## Selecting from films with (110) faces by electron affinity

Which of 10 films with (110) faces has an electron affinity of 1.872 eV, to within 0.100 eV? We calculate the electron affinity with AM05 in SIESTA, one candidate at a time.

Earlier calculations give the following values of band gap for the candidates.

```json
[
  {"candidate": "CsRbI2(110)", "crystal structure": "–", "film": "11 Å, Rb at the surface", "band gap (eV)": 3.69},
  {"candidate": "ZnCl2(110)", "crystal structure": "I-42d", "film": "8.3 Å", "band gap (eV)": 3.87},
  {"candidate": "GaAs(110)", "crystal structure": "zinc blende", "film": "22.0 Å", "band gap (eV)": 0.80},
  {"candidate": "ZnSnSb2(110)", "crystal structure": "I-42d", "film": "8.8 Å", "band gap (eV)": 0.17},
  {"candidate": "NaBr(110)", "crystal structure": "rock salt", "film": "8.4 Å", "band gap (eV)": 3.96},
  {"candidate": "YSc2N3(110)", "crystal structure": "I4/mmm", "film": "4.6 Å", "band gap (eV)": 0.26},
  {"candidate": "CsI(110)", "crystal structure": "–", "film": "11 Å, Cs at the surface", "band gap (eV)": 3.89},
  {"candidate": "ZrNF(110)", "crystal structure": "half-Heusler", "film": "9.1 Å", "band gap (eV)": 2.75},
  {"candidate": "Ba2PtH6(110)", "crystal structure": "Cmce", "film": "8.2 Å", "band gap (eV)": 2.17},
  {"candidate": "CsKI2(110)", "crystal structure": "–", "film": "11 Å, K at the surface", "band gap (eV)": 3.61}
]
```

Earlier results for films with (110) faces show that those with a larger band gap mostly have a smaller electron affinity. We use this to guide the choice.

Our first candidate, ZnSnSb2(110), has an electron affinity of 4.252 eV. The result is above the target. We therefore try CsKI2(110), with a larger band gap of 3.61 eV, and obtain 1.433 eV. The last two results, joined by a straight line, reach the target at a band gap of roughly 3.07 eV. ZrNF(110), with 2.75 eV, is the nearest candidate left, and its result is 1.835 eV. This value is within the tolerance, so this crystal is the one we wanted.